I wanted to know at which pressure the mean nearest-neighbour distance of Ru (hcp) reaches 2.645 Å, within 0.001 Å. I answered this with calculations using SevenNet-0 in SevenNet. The answer has to come from runs at 0, 2.5, 5, 7.5 and 10 GPa, as I cannot run at any other setting.

A first calculation at 0 GPa gives 2.666 Å. The current value is too high. From physics, pressure usually brings the atoms closer together. The next setting is therefore 5 GPa, and there the value is 2.657 Å.

A straight line through the two latest runs points to about 11.7 GPa. The nearest available setting is 10 GPa, where I obtained 2.645 Å. This is within the tolerance, so I ended the search here.